The goal was to find, among 14 crystals of space group P4/mmm, a crystal with a bulk modulus of 206.67 GPa, give or take 10.00 GPa. Candidates were calculated one by one with PBEsol in VASP.

The volume per atom of the candidates had been calculated before, and the values appear in the table below.

```
candidate  volume per atom (Å³)
TaAu                      16.96
Sr6SbPN2                  26.20
RhIr                      13.77
Nb2Cu                     17.50
La2AsP                    27.60
Co2RuMo                   12.04
LiLa                      27.75
NbMoC2                    10.57
HgCdTe2                   27.10
AgMo3                     15.75
NaInO                     16.61
Al3Ag                     16.25
K2PtCl4                   28.52
RbHf2GaO6                 14.34
```

The choice of candidates drew on a pattern seen earlier in crystals of space group P4/mmm: where the volume per atom was larger, the bulk modulus was mostly lower. The calculation for NaInO, the first candidate, gave 52.46 GPa. Since the value was below the target, Co2RuMo was tried next, with a smaller volume per atom of 12.04 Å³. The result was 302.54 GPa. A linear estimate from the last two results pointed to a volume per atom of roughly 13.79 Å³. The closest candidate left was RhIr (13.77 Å³), which gave 345.65 GPa. RhIr went against the rule of thumb and moved the result away from the target. Other factors besides the volume per atom were at work, and the search continued. Since the value was above the target, Al3Ag was tried next, with a larger volume per atom of 16.25 Å³. The result was 92.93 GPa. Joining the last two results with a straight line suggested a volume per atom near 15.13 Å³. AgMo3, at 15.75 Å³, was the nearest remaining choice and gave 207.06 GPa. The match was close enough to 206.67 GPa, and the search among the crystals ended with this one.